At what share of Ga replaced by In does the shear modulus of AlGa3O6 (R3) reach 64 GPa, to within 1 GPa? We answer this with calculations using SevenNet-0 in SevenNet. We are restricted to the settings 0, 33.3, 66.7 and 100 %, and no other runs can be performed.

We begin at 33.3 % and obtain 76 GPa. Because the value is too high and one point fixes no direction, we take a second point at 100 %, where we find 64 GPa. This falls within the tolerance, and with it the search ends after two runs in all.